Pd (hcp): search over biaxial strain in the (10-10) plane for a target density

Goal: a density of 12.178 g/cm³ (within 0.020 g/cm³) for Pd (hcp), to be reached by adjusting the biaxial strain in the (10-10) plane. All runs used PET-OMAD-S in UPET. The runs were limited to -2, -1, 0, +1 and +2 %. No other settings were possible.

First run at +2 %: 11.910 g/cm³. So far the result was too low. It is known that stretching a crystal usually lowers its density. On that basis +1 % was chosen next. It gave 12.020 g/cm³. A straight line through the last two runs reached the target at about -0.4 %. The nearest available setting was 0 %, which gave 12.106 g/cm³. From a straight line through the last two points, the target lay at about -0.8 %. At -1 %, the nearest available setting, the result was 12.169 g/cm³. This result was close enough to the target of 12.178 g/cm³, within the tolerance, and the search was finished.